Among 10 crystals that contain bismuth, the search is for a crystal with a band gap of 3.5 eV, within 0.1 eV, and the candidates are taken one by one and calculated with r2SCAN using VASP 6.6.1. Before these calculations were carried out, the crystal structures had been relaxed with a different method, PBEsol.

For all candidates the mean atomic mass is known in advance, as the following table shows.

```
candidate,mean atomic mass (u)
Al4Bi2O9 (Pbam),45
BaNaBi (P-62m),123
Ba2NbBiO6 (P4/mmm),67
Rb2KBiF6 (Fm-3m),53
Tl2BiSbSe4 (C2/m),132
ZnGeBi2O6 (R3),65
CuBiTe2 (P3m1),132
Bi3SbTe3Se3 (Cm),137
In4BiSb3 (Pmm2),129
Ta3NbGe4Bi2Sb2 (I4mm),132
```

The choice of candidates is guided by earlier results for crystals that contain bismuth, in which the band gap is mostly smaller where the mean atomic mass is higher.

The first crystal calculated is In4BiSb3, which gives 0.0 eV.

With the value too low, the next choice is ZnGeBi2O6, which has a lower mean atomic mass of 65 u and gives 3.5 eV.

With this result, the crystal in question is identified as the one that was sought, after two runs in total.